## The Young's modulus of crystals of space group P6_3/mmc and the search for a match

The search covers 9 crystals of space group P6_3/mmc. The goal is a Young's modulus of 103.2 GPa, within 3.0 GPa. One by one, candidates get a rev-vdW-DF2 calculation in CP2K 2026.2.

The volume per atom of every candidate is already known from earlier calculations. Here they are.

\begin{tabular}{lr}
\hline
candidate & volume per atom (Å³) \\
\hline
InS & 26.977 \\
WO2 & 11.440 \\
RuS2 & 17.722 \\
WMo3S8 & 17.873 \\
InTe & 37.230 \\
MoTe2 & 26.500 \\
MoS2 & 18.006 \\
InSe & 30.611 \\
NbP & 19.364 \\
\hline
\end{tabular}

A rule of thumb guides the next pick. In earlier results for crystals of space group P6_3/mmc, those with a larger volume per atom mostly have a lower Young's modulus. The first candidate is MoTe2. Its Young's modulus comes out at 67.6 GPa. That is too low. So the next crystal should have a smaller volume per atom. We pick NbP, with 19.364 Å³. It gives 102.9 GPa. The result is within the tolerance of the target value. This crystal is the answer.